We are looking for a crystal with a longitudinal speed of sound of 5.19 km/s, give or take 0.10 km/s, among 10 crystals of two elements. Each candidate is calculated in turn with PBE+SOC, using SIESTA 5.4.2. Earlier calculations give the following values of mean nearest-neighbour distance for the candidates.

<table>
<tr><th>candidate</th><th>mean nearest-neighbour distance (Å)</th></tr>
<tr><td>BaSe (rock salt)</td><td>3.3358</td></tr>
<tr><td>HfN (rock salt)</td><td>2.2725</td></tr>
<tr><td>ZrN (rock salt)</td><td>2.3025</td></tr>
<tr><td>BaS (rock salt)</td><td>3.2241</td></tr>
<tr><td>MgS (zinc blende)</td><td>2.4848</td></tr>
<tr><td>InN (zinc blende)</td><td>2.2035</td></tr>
<tr><td>BaO (rock salt)</td><td>2.7955</td></tr>
<tr><td>MgTe (zinc blende)</td><td>2.8341</td></tr>
<tr><td>CsF (zinc blende)</td><td>2.8540</td></tr>
<tr><td>InN (wurtzite)</td><td>2.2012</td></tr>
</table>

Among crystals of two elements, a larger mean nearest-neighbour distance has mostly gone with a lower longitudinal speed of sound in earlier results. The search uses this as a guide.

A first run on CsF returns a longitudinal speed of sound of 2.66 km/s. Below target, hence a candidate with a smaller mean nearest-neighbour distance: InN (zinc blende), with 2.2035 Å, giving 5.18 km/s. That is the one. Two runs in all.